The task is to find the share of Se replaced by Te at which LiAlSe2 (I-42d) has a mean nearest-neighbour distance of 2.427 Å, to within 0.010 Å. The calculations use PBEsol in the unnamed plane-wave code. The calculations can be set up for the following settings and no others: 0, 25, 75 and 100 %.

A first run at 75 % returns 2.522 Å. Since the value is too high and the direction is unknown, we try 25 %. This gives 2.459 Å.

The direction was right, the step too short. Going further to 0 % gives 2.430 Å. The target is reached at 0 %, with 2.430 Å. This took three runs.